Mean nearest-neighbour distance of CsZnBP2O8 (P-1) as a function of share of P replaced by As

At what share of P replaced by As does CsZnBP2O8 (P-1) have a mean nearest-neighbour distance of 1.677 Å, within 0.004 Å? Calculations with LDA in VASP 6.6.1 answer this. The data cover the settings 0, 25, 50, 75 and 100 % and no others.

Starting at 0 % yields 1.638 Å. Too low a value at the very first setting, which lies at one end of the range, leaves settings on one side only. Of these, 50 % is tried next and gives 1.677 Å. Here the result is close enough to 1.677 Å to fall within the tolerance, which ends the search.